Determination of the biaxial strain in the (0001) plane at which TiSnS4 (P-3m1) reaches a target minimum direct gap

This search determines the biaxial strain in the (0001) plane that brings the minimum direct gap of TiSnS4 (P-3m1) to 0.59 eV, within 0.01 eV. Calculations use TPSS and are performed in VASP. Prior to these calculations, all structures were relaxed with PBE+D3(BJ). Runs are available only at the following settings: 0, +0.8, +1.6 and +2.4 %.

At +0.8 %, the calculated value is 0.51 eV. Result too low. To establish the direction, the next run is at +2.4 %: 0.37 eV. From a linear estimate the target lies at about −0.11 %. At 0 %, the nearest available setting, the value is 0.58 eV. The search is terminated: the tolerance is satisfied after three runs.